Here the goal is a strain normal to the plane of -2.33 % for InP (zinc blende), to within 0.20 %, by adjusting the biaxial strain in the (001) plane. I did the calculations with PET-OMat-S+D3(BJ) in UPET. I can only run the calculations at -2, -1, +1 and +2 %, so the answer has to come from one of those settings.

At -2 % the first calculation gives 2.22 %.

The result so far is too high, and a crystal that is stretched in a plane usually gets thinner across it. That points to -1 %, and the run there gave 1.12 %.

A linear estimate from the last two runs gives roughly +2.1 %, so the next run was at +2 %, the closest I can do, with -2.37 %.

That meets the target within the tolerance, after three runs.